Solution: a crystal among crystals that contain tin with a set maximum zone-centre phonon frequency without LO shift

Problem: find a crystal among 13 crystals that contain tin with a maximum zone-centre phonon frequency without LO shift of 373.6 cm⁻¹, within 30.0 cm⁻¹. Method: calculate the maximum zone-centre phonon frequency without LO shift with r2SCAN+D3(BJ) in the unnamed plane-wave code, candidate by candidate. The following table gives the known mean atomic mass for each candidate.

| candidate | structure | mean atomic mass (u) |
|---|---|---|
| SnO2 | CdI2 type | 50 |
| Sn3SeS5 | R3 | 66 |
| Ba2SnO4 | I4/mmm | 65 |
| HfSnSe2S2 | P3m1 | 87 |
| SnS2 | R-3m | 61 |
| PtSnS4 | P3m1 | 74 |
| SnO2 | P4_2/mnm | 50 |
| SnF4 | C2/c | 39 |
| ZnSnSe2 | R3m | 86 |
| SiGeSnN4 | P2_1/m | 39 |
| SnH9C3I | P2_1/m | 21 |
| SnSiO4 | Cmmm | 35 |
| ZnSn2O3 | P2_1/m | 58 |

For crystals that contain tin, earlier results show that mean atomic mass and maximum zone-centre phonon frequency without LO shift mostly move in opposite directions: a higher mean atomic mass usually means a lower maximum zone-centre phonon frequency without LO shift. The choice follows from this.

1. The search starts with HfSnSe2S2, which gives 332.3 cm⁻¹.
2. Too low. A lower mean atomic mass should help, so the next candidate is ZnSnSe2, with a mean atomic mass of 86 u. It gives 249.3 cm⁻¹.
3. For ZnSnSe2, the value went the wrong way, contrary to the rule of thumb. The mean atomic mass clearly does not decide everything, and we go on. To bring the value up, we pick a crystal whose mean atomic mass is lower: PtSnS4, at 74 u. The result is 366.0 cm⁻¹.

Since this result lies within the tolerance, this crystal is the one sought.